## Selecting among crystals of space group Imma by maximum zone-centre phonon frequency without LO shift

To find which of 11 crystals of space group Imma reaches a maximum zone-centre phonon frequency without LO shift of 800 cm⁻¹ within 20 cm⁻¹, the candidates are calculated one after another with UPET at the PET-MAD-S 1.6 level. The mean atomic mass of every candidate is already known and is listed in the following table.

| candidate | mean atomic mass (u) |
|---|---|
| LaVN2F2 | 42.64 |
| CdCuAg | 94.61 |
| HfSnS4 | 70.91 |
| PtSnS4 | 73.67 |
| Ge4C | 60.51 |
| TiSnS4 | 49.14 |
| PdMoS4 | 55.10 |
| PtSnTe4 | 137.36 |
| PdPbS2 | 94.44 |
| Ge2SnN4 | 45.71 |
| PtSnSe4 | 104.95 |

Earlier results for crystals of space group Imma show that those with a higher mean atomic mass mostly have a lower maximum zone-centre phonon frequency without LO shift, and this trend guided the choice of candidates.

The first candidate is PtSnS4, whose maximum zone-centre phonon frequency without LO shift comes out as 333 cm⁻¹. Too low a result leads next to LaVN2F2, whose mean atomic mass of 42.64 u is lower, and the calculation gives 992 cm⁻¹. Joining the last two results by a straight line suggests a mean atomic mass near 51.68 u. The nearest remaining candidate is TiSnS4, with 49.14 u, for which the result is 366 cm⁻¹. Drawing a straight line through the two most recent results places the target at a mean atomic mass of roughly 44.63 u, which leads to Ge2SnN4 (45.71 u) and a result of 801 cm⁻¹. As this result meets the target within the tolerance, this crystal is the one being looked for, and the search was complete after four runs.